Finding the strain along [010] under uniaxial stress that gives Cs2Tl2Br3Cl3 (Fmm2) a chosen density

We want to find the strain along [010] under uniaxial stress at which the density of Cs2Tl2Br3Cl3 (Fmm2) comes to 4.680 g/cm³, to within 0.005 g/cm³, and use PBEsol calculations in VASP 6.6.1 for this purpose. It is worth keeping in mind that the runs are limited to a fixed set of settings, namely -1.6, -0.8, 0, +0.8 and +1.6 %.

A first calculation at +0.8 % yields 4.689 g/cm³. As stretching a crystal usually lowers its density, and the present value is too high, the search moves towards +1.6 %. With this setting we obtain 4.665 g/cm³. At this point the target of 4.680 g/cm³ is bracketed by the neighbouring settings +0.8 % and +1.6 %, yet both results still miss the tolerance. The closest result belongs to +0.8 %, namely 4.689 g/cm³. If we join the two results by a straight line, it crosses the target at about +1.10 %.